For PtIrRuMo3 (Amm2), the strain along [001] under uniaxial stress giving a volume per atom of 14.531 Å³, within 0.010 Å³, was sought. The runs used PBEsol in VASP. Runs were available for -2.4, -1.2, 0, +1.2 and +2.4 %, and only for these.

The first run, at 0 %, gave 14.598 Å³.

The result up to this point was too high, and stretching a crystal usually gives it more volume. The search accordingly moved to -2.4 %, where the value was 14.474 Å³.

From the last two runs, a linear estimate placed the target near -1.3 %. Since -1.2 % was the closest available setting, it was used, giving 14.528 Å³.

This result, 14.528 Å³ at -1.2 %, met the target, and the search stopped after three runs.